Identifying a crystal with a target minimum direct gap among crystals of two elements

The task was to identify which of 13 crystals of two elements has a minimum direct gap of 0.457 eV within 0.100 eV. The minimum direct gap was computed successively for individual candidates with optB88-vdW in SIESTA. Earlier calculations provide the formation energy for all candidates, as summarised below.

| candidate | formation energy (eV/atom) |
|---|---|
| Ta2O5 (Cmmm) | -3.15 |
| PbI2 (R-3m) | -1.12 |
| CaO (rock salt) | -3.45 |
| Si5Ge7 (C2) | 0.02 |
| Sr3As2 (Fdd2) | -1.25 |
| PbTe (rock salt) | -0.45 |
| PbS (rock salt) | -0.80 |
| GeTe (wurtzite) | 0.03 |
| Ta2O5 (Pmm2) | -3.14 |
| Ta2O5 (I4/mmm) | -2.96 |
| SrC2 (I4/mmm) | -0.20 |
| Si3Ge (Fmm2) | 0.13 |
| ZrO2 (P4_2/nmc) | -3.80 |

Earlier results establish a tendency within crystals of two elements: those with a higher formation energy mostly have a smaller minimum direct gap. The candidates were chosen with this in mind. The first candidate, Ta2O5 (I4/mmm), gives a minimum direct gap of 1.586 eV. To lower the result, we selected a crystal with a higher formation energy: Sr3As2, at -1.25 eV/atom. Its calculation yields 0.996 eV. As the result exceeds the target, we turned to a crystal with a higher formation energy, namely PbTe (-0.45 eV/atom), which yields 0.916 eV. Since the result is too high, Si3Ge, whose formation energy is higher at 0.13 eV/atom, was calculated next, giving 0.445 eV. As this value matches the target within the tolerance, the search ends with this crystal, after four runs in total.